This entry documents a search for the strain along [100] under uniaxial stress at which Si5Ge5SnC (Pm) attains a volume per atom of 20.470 Å³ (tolerance 0.020 Å³), using r2SCAN in the unnamed code. The search is restricted to the computed settings, namely -2, -1, 0, +1 and +2 %.

At 0 %, the initial calculation yields 20.352 Å³. As stretching a crystal usually gives it more volume, and the value obtained so far was too low, the search continued with +1 %. The result was 20.474 Å³. The search therefore ends, having required two runs in total.